We are looking for a Young's modulus of 1090 GPa, within 9 GPa, among 8 elemental crystals. The Young's modulus is calculated for one crystal at a time, with rVV10 in the unnamed code.

We start from the mean nearest-neighbour distance of the candidates, which earlier calculations provide:

| candidate | structure | mean nearest-neighbour distance (Å) |
|---|---|---|
| Sc | fcc | 3.25 |
| Y | fcc | 3.57 |
| La | fcc | 3.75 |
| C | R-3m | 1.43 |
| C | diamond | 1.55 |
| Se | P3_121 | 2.47 |
| Te | P3_121 | 2.93 |
| Ac | fcc | 4.02 |

This trend holds for elemental crystals in earlier results: a larger mean nearest-neighbour distance mostly comes with a lower Young's modulus. It helps us decide which candidate to try.

1. We start with Ac, which gives 36 GPa.
2. This is too low, so a crystal with a smaller mean nearest-neighbour distance is chosen next: C (diamond), with a mean nearest-neighbour distance of 1.55 Å. It gives 1093 GPa.

So this crystal is the one we were looking for.